Which of 14 crystals that contain cobalt has a maximum zone-centre phonon frequency without LO shift of 219 cm⁻¹, within 9 cm⁻¹? The maximum zone-centre phonon frequency without LO shift is calculated with PET-OMat-S in UPET, one candidate at a time.

Each candidate's mean atomic mass is known in advance and listed below.

```
candidate,structure,mean atomic mass (u)
FeCoNi6,P4/mmm,58
Fe7CoNi5Pt,P4mm,67
CaMgAl8Co2,Cmmm,33
AlCo6Mo,P4/mmm,60
AlFe2Co4Ge,P4/nmm,56
Co6Ir,Cmcm,78
TiVCo2Si2,P2_1/m,45
CoRhMo6,Pm-3,92
Fe2CoNi8Pt,Amm2,70
MnFe2Co,R-3m,56
LaCoAuGe2,I-4m2,108
Co4AgPdSn2,R3m,86
Fe3CoNi5Pt3,Pmm2,92
Co6NiRh,Pm,64
```

For crystals that contain cobalt, a higher mean atomic mass has mostly gone with a lower maximum zone-centre phonon frequency without LO shift in earlier results. The choice is guided by that. A first calculation, for Fe2CoNi8Pt, returns 272 cm⁻¹. Since the result exceeds the target, Co6Ir follows, with a higher mean atomic mass of 78 u, and yields 313 cm⁻¹. Contrary to the rule of thumb, Co6Ir takes the result away from the target, showing that mean atomic mass is not the whole story. Searching continues. Since the result exceeds the target, LaCoAuGe2 follows, with a higher mean atomic mass of 108 u, and yields 214 cm⁻¹. The search ends here, after three runs: this crystal meets the target, 219 cm⁻¹.